The aim is to find the biaxial strain in the (001) plane at which Hf2V2Si3Ge (Pm) has a mean nearest-neighbour distance of 2.509 Å (within 0.001 Å), using SevenNet-0 calculations carried out with SevenNet. At 0, +0.8, +1.6 and +2.4 %, and at no other setting, runs could be performed.

At +1.6 %, the initial value is 2.515 Å. So far the result is too high, and stretching a crystal usually moves its atoms apart. The search therefore moves to +0.8 %, where the value is 2.509 Å. With 2.509 Å at +0.8 %, the target is met after two runs.